### Selecting from crystals of space group Cm a crystal with a wanted band gap

Exercise: which of 11 crystals of space group Cm has a band gap of 2.92 eV, within 0.10 eV? The band gap is calculated with r2SCAN in the unnamed code, one candidate at a time. The structures had been relaxed beforehand with a different method, PBE. For each candidate, the mean atomic mass is given:

| candidate | mean atomic mass (u) |
|---|---|
| GaIn5Sb6 | 114.53 |
| Hf2CN | 95.75 |
| Cd7HgSe2S6 | 83.61 |
| Zn4CdGeO6 | 45.21 |
| AlGa2In3P6 | 58.06 |
| YScGa2N4 | 41.17 |
| In2SiGeO7 | 40.21 |
| ZrWSb2O2 | 91.76 |
| HfTiO4 | 48.39 |
| WMoSi2Ge2 | 80.20 |
| TaMo5N6 | 62.06 |

For crystals of space group Cm, earlier results show that those with a higher mean atomic mass mostly have a smaller band gap, so the choice follows mean atomic mass.

Candidate 1 is Cd7HgSe2S6, which gives 1.03 eV. The result is below the target, so we move to a lower mean atomic mass and take Zn4CdGeO6, at 45.21 u. Result: 1.02 eV. The result for Zn4CdGeO6 moved away from the target, against the rule of thumb, so mean atomic mass is not all that counts. The search goes on. Since the value is too low, In2SiGeO7 follows, its mean atomic mass being lower at 40.21 u. It yields 2.86 eV. This is the crystal sought, found after three runs.